Among 12 crystals of four elements, the one sought has a maximum zone-centre phonon frequency without LO shift of 1186.87 cm⁻¹, allowing 20.00 cm⁻¹. Its maximum zone-centre phonon frequency without LO shift is obtained candidate by candidate with PET-OMAD-S in UPET 0.3.1. For every candidate the mean atomic mass is already available:

| candidate | structure | mean atomic mass (u) |
|---|---|---|
| TiTaSi3Ge | C2 | 64.28 |
| Mg2ZnGeS4 | P4mm | 39.36 |
| In4SbAs2P | I-42m | 95.23 |
| Al4In3Sb4As3 | R3m | 83.16 |
| Hf2TiIrSi4 | Pm | 88.68 |
| Ti2VCN2 | Imm2 | 31.12 |
| Zn2HgTe2Se | P3m1 | 110.92 |
| Ba2HfTiO6 | Fm-3m | 59.70 |
| CaSiBN | P4/nmm | 23.25 |
| Zn3Hg3Se5S | P3m1 | 102.07 |
| AlIn5As3P3 | P3m1 | 76.56 |
| Ti3VWC5 | R3m | 43.84 |

Within crystals of four elements, earlier results link a higher mean atomic mass to a lower maximum zone-centre phonon frequency without LO shift in most cases, which guides the choice of candidates.

The search opens with TiTaSi3Ge, whose maximum zone-centre phonon frequency without LO shift comes out as 394.90 cm⁻¹.

Since the result falls short of the target, CaSiBN follows, its mean atomic mass being lower at 23.25 u. The result is 1198.61 cm⁻¹.

This crystal matches the target of 1186.87 cm⁻¹ and is the one that was looked for. The search ends after two runs.